# Target band gap among crystals of space group P3

Which of 10 crystals of space group P3 has a band gap of 3.013 eV, within 0.200 eV? Band gap is calculated for one candidate at a time with PBEsol in GPAW.

For each candidate, the formation energy from earlier calculations is listed below.

```
candidate     formation energy (eV/atom)
Hf4Ta5NbSi6                        -0.66
Zn2Cd2TeSe2S                       -0.56
Mg6TeSeS4                          -1.28
CsRbSn2Pb2O7                       -1.46
Ta3NbCr2N6                         -1.00
Ni3SeS                             -0.37
HfSi2GeO8                          -2.55
HfSiGe2O8                          -2.25
Ge3C2S2                             0.46
SiGe2SnO8                          -1.79
```

Among crystals of space group P3, a higher formation energy has mostly gone with a smaller band gap in earlier results, and the search uses this.

1. For HfSiGe2O8, the first candidate, the calculation gives 4.271 eV.
2. Too high. Next candidate with a higher formation energy: CsRbSn2Pb2O7 (-1.46 eV/atom), result 2.777 eV.
3. Linear estimate from the last two results: formation energy ≈ -1.58 eV/atom. Nearest remaining candidate: SiGe2SnO8 (-1.79 eV/atom), result 2.878 eV.

With 2.878 eV, SiGe2SnO8 meets the target of 3.013 eV after three runs.